Which of 12 crystals of space group R32 has a formation energy of −2.433 eV/atom, within 0.100 eV/atom, is determined by calculating the formation energy of one candidate at a time with SevenNet-0 in SevenNet 0.13.0.

Values of volume per atom for the candidates, as obtained in earlier calculations, are collected below.

```
candidate    volume per atom (Å³)
Co5Mo3                      12.70
SnSiO3                      11.04
InBiO3                      15.10
SrZrAl2O6                   10.50
CaZrAl2O6                   10.11
ScGaO3                      11.00
BaZrAl2O6                   11.15
Na3LiTa4O12                 11.94
Nb3Pt2Mo3                   16.70
Ru5Mo3                      14.77
RbZn2BBr2O3                 24.62
Sr3EuSi8                    23.13
```

Among crystals of space group R32, a larger volume per atom has in earlier results mostly gone with a higher formation energy, and the choice is made accordingly.

SnSiO3 is calculated first. Its formation energy is −1.709 eV/atom. This is above the target, so a crystal with a smaller volume per atom is taken next: SrZrAl2O6, with a volume per atom of 10.50 Å³. It gives −3.016 eV/atom. The result is too low. The next candidate therefore has a larger volume per atom: ScGaO3, at 11.00 Å³, which gives −2.678 eV/atom. The volume per atom of the wanted crystal is expected to lie between 11.00 Å³ and 11.04 Å³, according to the results to date and the rule that guided the search. No untried candidate falls within these bounds, so the search ends here. The closest value, −2.678 eV/atom, was obtained for ScGaO3.